Among 15 crystals that contain zinc, a crystal with a band gap of 1.8 eV, within 0.1 eV, was sought. Candidates were calculated one after another using r2SCAN in VASP. These calculations started from structures that had already been relaxed with PBE. The candidates and their known mean atomic mass were as follows.

\begin{tabular}{lr}
\hline
candidate & mean atomic mass (u) \\
\hline
ZnS (R3m) & 48.7 \\
CaZnPt2F12 (P-1) & 45.2 \\
ZnPbTeS (Pmmn) & 108.1 \\
ZnAl2P2I2 (P1) & 62.2 \\
ZnAl2P2I2 (Fmm2) & 62.2 \\
ZnSnSb2 (I-42d) & 106.9 \\
ZnSiBiP (R3m) & 83.4 \\
Zn4SiGeSn2N8 (P1) & 44.5 \\
Mg7ZnO8 (P2/m) & 22.7 \\
Zn4SnS5 (R3m) & 54.1 \\
ZnTeO4 (Pnma) & 42.8 \\
ZnW6SiTe6 (P-6) & 140.2 \\
MgZn2O3 (Ama2) & 33.8 \\
Mg2ZnO3 (Immm) & 27.0 \\
ZnRh2O4 (spinel) & 47.9 \\
\hline
\end{tabular}

In earlier results for crystals that contain zinc, a smaller band gap was mostly found where the mean atomic mass was higher. This trend guided the search. ZnAl2P2I2 (P1) was calculated first and gave 1.2 eV. Being too low, the value called for a crystal with a lower mean atomic mass. ZnRh2O4, at 47.9 u, was chosen and gave 1.3 eV. To bring the value up toward the target, MgZn2O3 was taken next for its lower mean atomic mass of 33.8 u. The result was 1.9 eV. This crystal was within the tolerance of the target, and the search ended after three runs.